Among 9 crystals with the rutile structure, we search for one whose band gap equals 5.38 eV to within 0.20 eV. Each candidate is calculated in turn with HSE06 in VASP. For each candidate, the table below lists the volume per atom obtained in earlier calculations.

| candidate | volume per atom (Å³) |
|---|---|
| ZrO2 | 12.8 |
| SnO2 | 12.1 |
| RuO2 | 10.2 |
| RuS2 | 16.9 |
| TiO2 | 10.3 |
| SiO2 | 7.7 |
| RuSe2 | 19.8 |
| HfO2 | 12.4 |
| PbO2 | 13.9 |

The choice of candidates is guided by earlier results for crystals with the rutile structure, in which a larger volume per atom usually came with a smaller band gap. The search starts with RuSe2, whose band gap is found to be 0.00 eV. This is too low, so a crystal with a smaller volume per atom is chosen next: ZrO2, with a volume per atom of 12.8 Å³. It gives 5.26 eV. The search thus ends with this crystal, which matches the target of 5.38 eV within the tolerance. In total it took two runs.